Task: find the strain along [11-20] under uniaxial stress at which the transverse strain of SiGe2 (P3m1) reaches −0.405 %, within 0.040 %. Calculations with PBEsol in GPAW 26.7.0. Runs are available only at -2, -1, +1 and +2 %.

The first calculation, at −1 %, gives 0.201 %. +2 % was chosen next because a crystal that is stretched in one direction usually shrinks across it and the value so far is too high. It gives −0.390 %. The result is close enough to −0.405 %. Search ends.